# Locating the target maximum zone-centre phonon frequency without LO shift in a screen of crystals of three elements

This report tracks a search among 13 crystals of three elements for a maximum zone-centre phonon frequency without LO shift of 731 cm⁻¹ within 20 cm⁻¹, using SevenNet-l3i5 in SevenNet 0.13.0, one candidate per run.

The table lists the mean nearest-neighbour distance of each candidate as obtained in earlier calculations.

| candidate | mean nearest-neighbour distance (Å) |
|---|---|
| V2CrN3 (Immm) | 2.04 |
| MgZn2Se3 (I-4m2) | 2.51 |
| Zr4AlN3 (P6_3/mmc) | 2.38 |
| Hf3P2S3 (P-62m) | 2.55 |
| FeCoSn2 (P6/mmm) | 2.62 |
| TiSnO4 (Cmmm) | 2.00 |
| NaAgO (P4/mmm) | 2.21 |
| NaLiTe2 (P6_3/mmc) | 3.01 |
| Zr6In2Ni (P-62m) | 2.86 |
| SiSn2Pb (R3m) | 2.71 |
| AlCo6Mo (P-6m2) | 2.49 |
| Cd2TeSe (R3m) | 2.74 |
| TiMoN (P3m1) | 2.09 |

Earlier results show that for crystals of three elements the mean nearest-neighbour distance and the maximum zone-centre phonon frequency without LO shift mostly move in opposite directions: a larger mean nearest-neighbour distance, a lower maximum zone-centre phonon frequency without LO shift. The choice follows this rule.

Starting with Zr6In2Ni, we obtain a maximum zone-centre phonon frequency without LO shift of 204 cm⁻¹. Since the value is too low, we pick TiSnO4, whose mean nearest-neighbour distance is smaller at 2.00 Å. The result is 725 cm⁻¹. This crystal fits the target within tolerance, so the search stops here.